**InCu3O2 (R-3m): choice of biaxial strain in the (0001) plane for a target volume per atom**

This entry looks for the biaxial strain in the (0001) plane at which InCu3O2 (R-3m) has a volume per atom of 15.632 Å³, within 0.020 Å³. The runs use PBEsol in the unnamed code. No setting other than 0, +1.2, +2.4 and +3.6 % is open for a run.

The search starts at 0 %. The result there is 15.387 Å³.

The last result was too low. The choice of the next setting follows from the fact that stretching a crystal usually gives it more volume. That setting is +2.4 %. It yields 15.641 Å³.

This is within the tolerance of the target. The search ends.